There are 10 crystals that contain scandium to choose from. The aim is a shear modulus of 50.2 GPa, within 4.0 GPa. Candidates are calculated one after the other with PET-MAD-S 1.6 in UPET.

We already have the formation energy of each candidate from earlier calculations. The values are as follows.

```
candidate   structure  formation energy (eV/atom)
Sc2GeS           R-3m                     -1.5222
ScAuC          P6_3mc                      0.0249
Sc2AlN3         P-3m1                     -1.9272
Sc6VTe2         P-62m                     -0.6261
YScInN3          Imm2                     -1.3642
Sc2GaN3         P-3m1                     -1.5408
Sc4Cu4Se7S       Imm2                     -1.1682
Y3ScGaInN6         Cm                     -1.3513
Y4Sc3InN8        P2/m                     -1.7938
ScCu2          I4/mmm                     -0.2542
```

For crystals that contain scandium, earlier results link formation energy and shear modulus. When the formation energy is higher, the shear modulus is mostly lower. This guides the search.

The first candidate is YScInN3. Its shear modulus comes out at 107.2 GPa.

This is above the target. A higher formation energy should help. Sc6VTe2 has a formation energy of -0.6261 eV/atom, and its result is 33.4 GPa.

The result is too low. The search moves to a lower formation energy. The next candidate is Sc4Cu4Se7S, at -1.1682 eV/atom. It yields 11.9 GPa.

The result for Sc4Cu4Se7S moved away from the target. This goes against the rule of thumb. So the formation energy is not all that counts. The search goes on. Since the result is too low, the next candidate has a lower formation energy. It is Y3ScGaInN6, whose formation energy is -1.3513 eV/atom. The calculation gives 52.5 GPa.

This value is close enough to 50.2 GPa. The search is complete after four runs.